# Tuning the band gap of Rb6BiAs (P4/mmm) through the pressure

In this section I look for the pressure that brings the band gap of Rb6BiAs (P4/mmm) to 0.30 eV, within 0.04 eV, with calculations done in FLEUR MaX-R8.1 at the PBEsol level. Before these calculations, the structures of the crystals had been relaxed with a different method, PBE. Only the settings 0, 1.5, 3, 4.5 and 6 GPa were available for the runs.

The first run, at 3 GPa, gives 0.40 eV. This value is higher than the target, and to find out which way to go a second run was made at 4.5 GPa, which gives 0.60 eV. Because the last step was in the wrong direction, 0 GPa, on the opposite side, was tried next, and it gives 0.00 eV. Since the results at 0 GPa and 3 GPa lie on either side of the target, the next step is 1.5 GPa, which lies between them and gives 0.18 eV. Neither 1.5 GPa nor 3 GPa meets the tolerance, although the target of 0.30 eV lies between their results and the two settings are neighbours. The closest result is 0.40 eV, from 3 GPa. Drawing a straight line between both results gives about 2.3 GPa for the target.